Target density: a search over crystals that contain zirconium

This section looks for a density of 9.57 g/cm³ among 16 crystals that contain zirconium, with a tolerance of 0.20 g/cm³. Calculations use PBEsol in VASP and are done one by one.

Known values of the mean atomic mass for all candidates:

```
candidate	structure	mean atomic mass (u)
ZrRu2Pb3O9	Cmmm	71
ZrSiSn2O8	Cmm2	40
ZrHfGe2O6	P4mm	51
Sr6ZrO8	Fm-3m	50
ZrTiSe4	P-4m2	76
ZrNb3Si4	Pmm2	60
Zr4VC5	R-3m	48
Zr2Hf2TiAlN6	C2	58
ZrHfNb2N4	Pmm2	64
Nd2Zr2O7	Fd-3m	53
ZrHfTiSe6	P3m1	88
ZrTa2NbN4	P2/m	75
Ba4ZrHfPb2O12	I4/mmm	71
ZrHf2Pb3O9	Amm2	81
ZrSi3Ge3C	Pmm2	51
Zr5VC4	P-3m1	56
```

In earlier results for crystals that contain zirconium, mean atomic mass and density mostly rise together. We pick candidates with this in mind.

First candidate: Zr2Hf2TiAlN6. Result: 8.96 g/cm³. This is too low. A crystal with a higher mean atomic mass is next: ZrHfNb2N4, with 64 u. It gives 9.70 g/cm³. This crystal is the one that was looked for.